## Target transverse speed of sound: a search through crystals that contain thallium

Which of 11 crystals that contain thallium reaches a transverse speed of sound of 1.20 km/s? A deviation of up to 0.05 km/s is accepted. The candidates are calculated one after the other, using PET-MAD-S 1.6 in UPET.

Input data: the volume per atom of each candidate, from earlier calculations.

| candidate | structure | volume per atom (Å³) |
|---|---|---|
| TlPt5Pb | P4/mmm | 18.525 |
| TlPbI3 | Pnma | 41.727 |
| AlGaTlP3 | Imm2 | 22.572 |
| Li3TlTeSe2 | P4/mmm | 26.665 |
| TlCl | CsCl type | 28.297 |
| RbTlTe | Pnma | 42.390 |
| Mg10TlCd | C2 | 22.411 |
| Li3TlSe3 | Pm-3m | 24.502 |
| TlI | CsCl type | 38.569 |
| TlCdAg2 | Pmm2 | 20.577 |
| Tl4C3 | R-3m | 19.462 |

Earlier results cover crystals that contain thallium. Within this group, the transverse speed of sound is mostly lower when the volume per atom is larger. This trend guides the next choice.

Li3TlTeSe2 is calculated first. It gives 1.97 km/s. The value lies above the target. So the next candidate should have a larger volume per atom. TlI is chosen, at 38.569 Å³. Its result is 1.11 km/s. Since the value is too low, TlCl follows. Its volume per atom of 28.297 Å³ is smaller. The calculation gives 1.24 km/s. The condition is fulfilled by this crystal. No further candidates are examined.